The aim is to find, among 13 crystals of space group P3m1, one with an effective hole mass of 0.520 mₑ, give or take 0.100 mₑ. Candidates are calculated one by one with PBEsol in the unnamed code. From previous calculations, the band gap of every candidate is known. The table lists them.

```
candidate    band gap (eV)
ScAlAsN              0.788
MgCd3Te2Se2          0.483
ZrSiSn2O8            2.938
TiCdN2               0.679
Mg3Zn3Se2S4          1.700
AgGaS2               0.707
TiSi3C4              1.054
Al4GaIn7N12          0.466
Zn4Te2SeS            0.444
MgZnSnO3             0.763
Al6SbAs5             0.477
Zn3Te2S              0.372
BeCd5Se3S3           0.588
```

Previous results for crystals of space group P3m1 point to a simple pattern. Where the band gap is larger, the effective hole mass is mostly larger as well, and the search follows that. Candidate one is MgZnSnO3, and it gives 2.921 mₑ. That is too high, so a crystal with a smaller band gap is next: Zn3Te2S, whose band gap is 0.372 eV. It gives 0.188 mₑ. Joining the last two results with a straight line suggests a band gap near 0.419 eV. Among those left, Zn4Te2SeS is nearest with 0.444 eV. It comes out at 0.221 mₑ. Since the value falls short, we turn to TiCdN2, with a larger band gap of 0.679 eV. The result is 0.368 mₑ. That is too low, so a crystal with a larger band gap is next: AgGaS2, whose band gap is 0.707 eV. It gives 0.530 mₑ. This crystal fits the target, and the search ends here.